Finding the pressure at which ZrTiO4 (R-3m) reaches a wanted density

This search targets a density of 5.527 g/cm³ (within 0.020 g/cm³) for ZrTiO4 (R-3m), varying the pressure. All runs use rigid-ion Morse in LAMMPS. Runs can be performed at 0, 5, 10 and 20 GPa, but not at any intermediate setting.

We start at 0 GPa, which gives 5.341 g/cm³.

Because pressure raises the density, a value that is too low points toward 5 GPa. That run gives 5.441 g/cm³.

A linear estimate from the last two results points to about 9.3 GPa, so we run at 10 GPa and obtain 5.534 g/cm³.

That result meets the target of 5.527 g/cm³ within the tolerance, and we stop after three runs.